# Biaxial strain in the (001) plane needed for a chosen density in ZrZn4Sb2As2 (P4/mmm)

Which biaxial strain in the (001) plane brings the density of ZrZn4Sb2As2 (P4/mmm) to 6.16 g/cm³ within 0.03 g/cm³? Runs with PBEsol in VASP 6.6.1 answer this. The available settings are -3, -1.5, 0, +1.5 and +3 %. No other settings can be run.

First run: +3 %, giving 6.05 g/cm³. So far the result is too low. We know that stretching a crystal usually lowers its density. This points to 0 %, which gives 6.31 g/cm³.

A straight line through the last two runs reaches the target near +1.7 %. The closest available setting is +1.5 %, which gives 6.17 g/cm³. This is within the tolerance, so the search ends.

The runs appear below in the order in which they were done.

| strain (%) | density (g/cm³) |
|---|---|
| 3 | 6.05 |
| 0 | 6.31 |
| 1.5 | 6.17 |